Which of 12 crystals that contain germanium has a mean nearest-neighbour distance of 2.4154 Å, within 0.0400 Å? To answer this, LDA calculations are run in CP2K 2026.2 on one candidate after another.

The mean atomic mass of every candidate is already known and is listed in the following table.

| candidate | structure | mean atomic mass (u) |
|---|---|---|
| TiNiSi2Ge2 | C2 | 51.3 |
| Si8Ge7C | F-43m | 46.6 |
| GeBiSb3Te7 | P3m1 | 128.3 |
| GeSn2Te2Se | P3m1 | 107.4 |
| Si3GeSnC3 | Pm | 39.0 |
| Na2Ge2Br3Cl3 | P-4m2 | 53.7 |
| Ge2Bi2Te3S2 | Cm | 112.2 |
| SiGe7 | Pmn2_1 | 67.1 |
| Co2SiGe | P2_1 | 54.6 |
| CaGeSnO5 | C2/c | 38.9 |
| Ge2Sn4Te3Se3 | P2/m | 103.3 |
| Ge3Sn | P3m1 | 84.1 |

Among crystals that contain germanium, earlier results show that those with a higher mean atomic mass mostly also have a larger mean nearest-neighbour distance. This trend guided the choice of candidates.

For Ge3Sn, the first candidate, the mean nearest-neighbour distance is 2.4829 Å. As this is above the target, the next candidate is SiGe7, whose mean atomic mass of 67.1 u is lower. Its calculation yields 2.3940 Å. With this result the search is complete: this crystal is the one that was looked for, and it took two runs to find it.